**A screen of films with (110) faces by electron affinity**

The target is an electron affinity of 3.599 eV, within 0.200 eV. There are 9 films with (110) faces to choose from. Candidates are calculated one by one, using PBEsol in GPAW 26.7.0.

The table below shows the band gap for each candidate. These values come from earlier calculations.

| candidate | crystal structure | film | band gap (eV) |
|---|---|---|---|
| PbCl2(110) | fluorite | 4.9 Å | 3.56 |
| Hf3Sn3Se2S10(110) | – | 8 Å, Se at the surface | 0.73 |
| SrO(110) | rock salt | 9.1 Å | 1.69 |
| LiH(110) | rock salt | 12.6 Å | 2.69 |
| SnS2(110) | I-42d | 7.8 Å | 1.56 |
| Cs2NaInCl6(110) | Fm-3m | 11.1 Å | 2.99 |
| Sn(110) | diamond | 4.6 Å, H-capped | 1.35 |
| BN(110) | zinc blende | 3.8 Å | 0.40 |
| Zn5Se3S2(110) | – | 10 Å, S at the surface | 1.76 |

The choice is guided by earlier results. In films with (110) faces, the band gap and the electron affinity mostly move in opposite directions. A larger band gap points to a smaller electron affinity. The search begins with BN(110). The electron affinity is 5.878 eV. The value is too high. The next crystal, SrO(110), has a larger band gap: 1.69 eV. It gives 1.411 eV. The last two results define a straight line. That line meets the target at a band gap near 1.06 eV. So Sn(110) is next, at 1.35 eV. It yields 3.533 eV. That is close enough to 3.599 eV. So this crystal is the answer. It took three runs.